The pressure is adjusted until the mean nearest-neighbour distance of CuPt (P4/mmm) lies within 0.0010 Å of 2.6631 Å. Each run uses CHGNet 0.3.0 as implemented in the chgnet package. Each calculation must use one of the settings 0, 1.5, 3, 4.5 and 6 GPa. Settings outside this list are not available.

At 4.5 GPa, the result is 2.6697 Å.

It is known that pressure usually brings the atoms closer together. With the current value too high, this fixes the side on which the next setting lies. The run at 6 GPa gave 2.6629 Å. This result lies within the tolerance, so the search ends here.